Lattice parameter a of Ti2N (rutile) as a function of share of Ti replaced by Hf

This section determines the share of Ti replaced by Hf at which the lattice parameter a of Ti2N (rutile) reaches 4.9426 Å, within 0.0060 Å, using PBEsol calculations in the unnamed code. Calculations are available only at the settings 0, 6.25, 12.5 and 25 %.

The first run, at 25 %, gives 5.0086 Å. The value from the first run, made at the end of the available range, is too high. The search accordingly moves to the settings that remain on one side, beginning with 12.5 %, which gives 4.9590 Å. A straight line through the last two runs reaches the target at about 8.4 %. The nearest available setting is 6.25 %, which gives 4.9306 Å. The search concludes without success. The target of 4.9426 Å lies between the values for the adjacent settings 6.25 % and 12.5 %, and both miss it by more than the tolerance. The closer value, 4.9306 Å, belongs to 6.25 %. A linear estimate puts the required setting at about 8.9 %.